Which of 14 crystals that contain silicon has a formation energy within 0.10 eV/atom of -0.84 eV/atom? Candidates are calculated one by one with PBE in Quantum ESPRESSO 7.5.

Earlier calculations give the mean nearest-neighbour distance for every candidate, as shown in the following table.

```
candidate          mean nearest-neighbour distance (Å)
SiSn3 (P6_3mc)                                    2.69
NiSi (P2_13)                                      2.37
MgSiN2 (R-3m)                                     2.00
MgAu2SiO4 (P-3m1)                                 1.97
Ni3RuSi8 (Pm-3m)                                  2.37
SiGeO4 (P2_1/c)                                   1.80
CoNi5Ir2Si8 (Pm)                                  2.31
ZrSiGeC (R3m)                                     2.10
Pd4SiGe3 (Pm)                                     2.50
ZrHfSi2O8 (I-4)                                   1.75
ZrSiO4 (I4_1/amd)                                 1.72
VCo2MoSi2 (P-4m2)                                 2.37
SiGe2Pb3 (P3m1)                                   2.75
Y2Al2SiGe (Amm2)                                  2.77
```

To steer the search, the trend from earlier results for crystals that contain silicon is used. Where the mean nearest-neighbour distance is larger, the formation energy is mostly higher as well. The first calculation, for CoNi5Ir2Si8, yields a formation energy of -0.54 eV/atom. Above target. Next is ZrSiGeC, chosen for its smaller mean nearest-neighbour distance (2.10 Å), with the result -0.02 eV/atom. The rule of thumb fails for ZrSiGeC, whose result lies further from the target. The mean nearest-neighbour distance is thus not decisive on its own, and further candidates are calculated. Since the value is above the target, a crystal with a smaller mean nearest-neighbour distance is chosen next. This is SiGeO4 (1.80 Å), which gives -2.08 eV/atom. On a linear estimate, the target corresponds to a mean nearest-neighbour distance of about 1.98 Å. Among the candidates not yet tried, MgAu2SiO4 is closest with 1.97 Å. Its result is -1.22 eV/atom. Fitting a straight line to the last two points gives a target mean nearest-neighbour distance near 2.05 Å. MgSiN2, with 2.00 Å, is the nearest candidate left and gives -0.89 eV/atom. This crystal is the one that was looked for, and the search ends here.